This search concerned the biaxial strain in the (001) plane needed for Ba5In4Te4S7 (Imm2) to reach a mean nearest-neighbour distance of 2.705 Å, within 0.001 Å. The mean nearest-neighbour distance was calculated with MACE-MPA-0+D3(BJ), using MACE. Runs could be performed only at -1, 0, +1 and +2 %.

Starting at 0 %, the first result was 2.710 Å.
At this stage the result was too high. It is known that stretching a crystal usually moves its atoms apart, so the search moved to −1 %. There the value was 2.705 Å.
This met the target: at −1 %, the result was 2.705 Å.